# Target lattice parameter a of CuAg4AuSn4 (Pm) and the pressure that yields it

This section determines the pressure that gives CuAg4AuSn4 (Pm) a lattice parameter a of 5.8936 Å, within 0.0050 Å, from PBEsol calculations in VASP. The available settings are limited to 0, 1, 2 and 4 GPa.

Our starting point is 4 GPa, with a result of 5.8142 Å. We know that pressure usually shortens the lattice parameters. As the present value is too low, the search continues with 2 GPa and obtains 5.8609 Å.

A straight line through the last two runs reaches the target at about 0.6 GPa. The nearest available setting is 1 GPa, which gives 5.8909 Å. The search therefore ends after three runs, since the result falls within the tolerance.

The next table records the complete sequence of runs described in this section, in the order in which we made them.

| pressure (GPa) | a (Å) |
|---|---|
| 4 | 5.8142 |
| 2 | 5.8609 |
| 1 | 5.8909 |